Searching crystals of space group P3m1 for a wanted minimum direct gap

We looked for a crystal among 8 crystals of space group P3m1 whose minimum direct gap is 0.46 eV, with a tolerance of 0.01 eV. Each candidate was calculated in turn with optB86b-vdW in VASP 6.6.1. Before these calculations, the crystal structures had been relaxed with rVV10.

We already have the mean atomic mass for all candidates. It is given in the following table.

| candidate | mean atomic mass (u) |
|---|---|
| In3GeSbS7 | 64 |
| GeBiSb3Te7 | 128 |
| ScGe2SbTe5 | 106 |
| GeBi3SbS7 | 87 |
| GeBiSb3S7 | 73 |
| ScGeSb3S7 | 59 |
| InGe2SbTe5 | 113 |
| InGeSb3S7 | 65 |

To pick candidates, we used a trend from earlier results for crystals of space group P3m1. There, a higher mean atomic mass mostly comes with a smaller minimum direct gap.

First we calculated InGeSb3S7: 0.57 eV. The result is too high. GeBi3SbS7, with a mean atomic mass of 87 u, is a candidate with a higher mean atomic mass, and it gives 0.57 eV. This is too high, so next we tried a crystal with a higher mean atomic mass: ScGe2SbTe5, whose mean atomic mass is 106 u. It gives 0.46 eV. Since this is within the tolerance of the target, we can stop here.